Sought is the crystal among 9 crystals of four elements with an elastic constant C44 of 66 GPa, within 2 GPa. The elastic constant C44 is calculated one candidate at a time with PBE in CP2K 2026.2.

From previous calculations, the mean nearest-neighbour distance is available for each candidate. These values are given below.

| candidate | mean nearest-neighbour distance (Å) |
|---|---|
| LaScIn2O6 (P-6m2) | 2.198 |
| Ba2TiPbO6 (Fm-3m) | 2.210 |
| Ga4SbAs2P (I-42m) | 2.466 |
| AlGaIn2O6 (R3) | 1.980 |
| Ti2InS4I (P4/mmm) | 2.494 |
| CdPbTeSe (R3m) | 3.020 |
| LaSc2S4Cl (P4/mmm) | 2.558 |
| AlIn2P2N (P3m1) | 2.306 |
| AgAuPd6Sn4 (P-3m1) | 2.785 |

Among crystals of four elements, a larger mean nearest-neighbour distance has mostly been found together with a lower elastic constant C44 in earlier calculations, and the search is guided accordingly. LaSc2S4Cl is calculated first, giving 7 GPa. The result is too low. LaScIn2O6, whose mean nearest-neighbour distance is smaller at 2.198 Å, follows and gives 34 GPa. Too low. A smaller mean nearest-neighbour distance is chosen next, that of AlGaIn2O6 (1.980 Å), which yields 67 GPa. The crystal sought is thus identified after three runs.